## A chosen band gap for LuAlO3 (P6_3/mmc), reached by varying the pressure

The question is at what pressure the band gap of LuAlO3 (P6_3/mmc) equals 3.51 eV, give or take 0.02 eV. Each run is a PBEsol calculation in the unnamed code. The available settings are -2, -1, 0, 0.3, 1.5, 3, 5, 7.5 and 10 GPa, and no others.

The first run, at 0 GPa, gives 3.41 eV.
That is too low. One run alone does not tell which way to go, so the next is at -2 GPa. It gives 3.36 eV.
That step made things worse. Going the other way, to 1.5 GPa, gives 3.46 eV.
A linear estimate from the last two points puts the target near 3.25 GPa. We run the closest available setting, 3 GPa, and get 3.50 eV.
That is within the tolerance, so the search stops here.

Here are the runs from this text, listed in order.

| pressure (GPa) | band gap (eV) |
|---|---|
| 0 | 3.41 |
| -2 | 3.36 |
| 1.5 | 3.46 |
| 3 | 3.50 |